## Screening crystals that contain iodine for a given formation energy

The task is to find, among 12 crystals that contain iodine, a crystal whose formation energy is -0.858 eV/atom within 0.030 eV/atom. Calculations with PET-OMat-S+D3(BJ) in UPET treat one candidate after another.

The table lists the volume per atom of every candidate, taken from earlier calculations.

| candidate | volume per atom (Å³) |
|---|---|
| In2IBr (Amm2) | 33.8 |
| Sr2H3I (P-3m1) | 19.1 |
| CaCdI4 (C2/m) | 37.6 |
| NiICl (R3m) | 23.2 |
| CdI2 (P-3m1) | 35.7 |
| Sb4S4I3Br (Pm) | 28.2 |
| CsKSn2I6 (P4/mmm) | 47.2 |
| SnPbI4 (P2/m) | 41.1 |
| SbSI (Pnma) | 28.9 |
| Cs2SnPbI6 (P4/m) | 47.2 |
| Bi2I5Br (Cm) | 41.4 |
| BiSbS2I2 (Pmn2_1) | 29.3 |

Within crystals that contain iodine, earlier results link a larger volume per atom to a lower formation energy in most cases. This points the search to the next candidate. For NiICl, calculated first, the result is -0.604 eV/atom. This is too high, so a crystal with a larger volume per atom is next: BiSbS2I2, with 29.3 Å³. It gives -0.591 eV/atom. The calculation for BiSbS2I2 moved away from the target. The volume per atom is therefore not the only guide, but the search goes on. To lower the result, we choose CaCdI4, whose volume per atom of 37.6 Å³ is larger. The calculation gives -1.401 eV/atom. A straight line through the last two results puts the target at a volume per atom of about 32.0 Å³. Of the remaining candidates, In2IBr comes nearest, with 33.8 Å³, and it gives -0.775 eV/atom. Based on a straight line through the last two values, the target lies at a volume per atom of approximately 34.3 Å³. The closest candidate not yet calculated is CdI2, at 35.7 Å³, and its result is -0.869 eV/atom. With a value this close to the target of -0.858 eV/atom, this crystal is the answer, found after five runs.